Screening crystals of space group P-3m1 that contain chlorine for a given formation energy

Which of 11 crystals of space group P-3m1 that contain chlorine has a formation energy of −1.3572 eV/atom, within 0.0700 eV/atom? We calculate the formation energy one candidate at a time with PET-OMAD-S in UPET. For each candidate, the volume per atom is known from earlier calculations and is shown below.

```
candidate   volume per atom (Å³)
Sc3Ge2Cl                  20.248
Cu2AuCl3                  16.865
Cs2ScCuCl6                26.873
CsRbCl2                   37.716
Sc3C2Cl                   14.532
Ag2AuCl3                  20.199
Cs2AlCuCl6                26.149
Cs2InCuCl6                27.595
Li2AuCl3                  17.720
Sc3Si2Cl                  19.669
KTlCl2                    31.057
```

The choice is guided by earlier results for crystals of space group P-3m1 that contain chlorine: where the volume per atom is larger, the formation energy is mostly lower. Starting with Cu2AuCl3, we obtain −0.1137 eV/atom. The result exceeds the target. We move to a larger volume per atom and take Cs2InCuCl6 (27.595 Å³), which yields −1.4037 eV/atom. This is within the tolerance, so this crystal is the one sought.